# ScZrGa2 (Pmmm): matching a target mean nearest-neighbour distance by adjusting the biaxial strain in the (001) plane

We want to find the biaxial strain in the (001) plane that brings the mean nearest-neighbour distance of ScZrGa2 (Pmmm) to 2.9643 Å, give or take 0.0030 Å, using MACE-MPA-0 in MACE. Runs can be done at -2, -1, 0, +1 and +2 %, but not at any setting in between or beyond.

Our starting point is −1 %, which gives 2.9345 Å. The value we have is too low, and we know that stretching a crystal usually moves its atoms apart. That points us to 0 %. This run gives 2.9486 Å. A straight line through the last two runs reaches the target at about +1.1 %. The nearest available setting is +1 %, which gives 2.9646 Å. That is close enough to the target of 2.9643 Å, so the search ends after three runs.